## Tuning the maximum gap near the Fermi level of AlGa3O6 (R3): a search over share of Ga replaced by Ge

The maximum gap near the Fermi level of AlGa3O6 (R3) is calculated at several values of share of Ga replaced by Ge with r2SCAN in the unnamed plane-wave code, until it reaches 2.62 eV to within 0.08 eV. Runs can be carried out at 0, 4.76, 8.33 and 16.67 %, and nowhere in between.

The initial calculation, at 8.33 %, returns 3.58 eV. The value is above the target. One run alone does not indicate the direction, so a second is made at 4.76 %, giving 3.98 eV. A straight line through the last two runs reaches the target at about 16.9 %. The nearest available setting is 16.67 %, which gives 2.65 eV. This meets the target within the tolerance, so the search is complete after three runs.